## Finding the pressure at which HfTi6C7 (R-3m) reaches the wanted lattice parameter a

To see where the lattice parameter a of HfTi6C7 (R-3m) comes to 3.0312 Å within 0.0020 Å, I varied the pressure and calculated each case with GFN1-xTB in tblite 0.8.0. Any run I do has to be at one of 0, 4, 8 and 12 GPa, as no other settings are possible.

I began with 0 GPa, which gave 3.0617 Å. The value so far was too high. Since pressure usually shortens the lattice parameters, I knew which side to go to, and the next run at 4 GPa gave 3.0463 Å.

A linear estimate from the two latest runs gives about 7.9 GPa. The nearest available setting is 8 GPa, and there the result was 3.0320 Å. This is close enough to 3.0312 Å, and the search ended with that run.